# Determination of the pressure at which GaIn3Se3S (P3m1) attains a target maximum zone-centre phonon frequency without LO shift

The pressure at which the maximum zone-centre phonon frequency without LO shift of GaIn3Se3S (P3m1) reaches 260.26 cm⁻¹, within 1.00 cm⁻¹, was sought by calculations at the rVV10 level with VASP. Calculations can be performed only at the following settings: 0, 1, 2 and 4 GPa.

The first run, at 2 GPa, gave 269.57 cm⁻¹. With the value above the target and only one run available, a second point was required. At 4 GPa, 280.05 cm⁻¹ was obtained. A linear estimate from the two most recent runs gives about 0.2 GPa. Since 0 GPa is the nearest available setting, it was used. The result was 256.58 cm⁻¹. Drawing a straight line through the last two points yields about 0.6 GPa for the target. The next run was therefore performed at 1 GPa, giving 263.35 cm⁻¹. No setting is found that meets the tolerance. The results for the neighbouring settings 0 GPa and 1 GPa enclose the target of 260.26 cm⁻¹ without reaching it closely enough. The best result, 263.35 cm⁻¹, is recorded for 1 GPa. Linear interpolation gives about 0.5 GPa as the point where the target would be met.